The question is which pressure brings the density of TiVMoN3 (P3m1) to 7.01 g/cm³, within 0.01 g/cm³. Calculations with PET-OMat-S in UPET answer it. Runs are possible only at 0, 2, 4 and 6 GPa.

At 0 GPa, the first result is 6.91 g/cm³. So far the result is too low. Since pressure raises the density, the next setting is 4 GPa. It gave 7.00 g/cm³. This is within the tolerance. The search ends.